For MgTe (zinc blende), the question is at which strain along [001] under uniaxial stress the volume per atom reaches 34.709 Å³, within 0.010 Å³. Calculations with LAK in VASP 6.6.1 answer it one run at a time. It helps to keep in mind that the calculations cover just -1, 0, +1 and +2 %, and nothing beyond these settings.

We begin at 0 %, which gives 34.630 Å³. It is known that stretching a crystal usually gives it more volume. Because the result obtained so far is too low, the next run uses +1 %, and it yields 34.709 Å³. With this, the target of 34.709 Å³ is met within the tolerance, and no further runs are needed.